Finding the biaxial strain in the (0001) plane that gives VGe2Sb (R3m) a target volume per atom

At what biaxial strain in the (0001) plane does VGe2Sb (R3m) reach a volume per atom of 19.737 Å³, to within 0.050 Å³? Calculations with LDA in CP2K can settle this. For this one, runs can be done at 0, +1.2, +2.4 and +3.6 % and nowhere in between.

A first calculation at +2.4 % comes out at 19.400 Å³. At this point the result is too low. The physics helps here: stretching a crystal usually gives it more volume. So +3.6 % is the sensible next step, and it returns 19.728 Å³. That is within the tolerance, so the search stops here.